At which pressure does GaBSbN (P3m1) have a volume per atom of 14.74 Å³, to within 0.04 Å³? Calculations with rev-vdW-DF2 in VASP 6.6.1 are used to answer this. Runs are possible only at the following settings: 0, 1.5, 3 and 4.5 GPa.

A first run at 0 GPa comes out at 15.57 Å³. The value so far is too high. Because pressure lowers the volume per atom, the next run uses 1.5 GPa, which gives 15.27 Å³. Following a linear estimate from the last two results, the target lies near 4.1 GPa, so the next run is at 4.5 GPa. It gives 14.77 Å³. Being within the tolerance, this result concludes the search.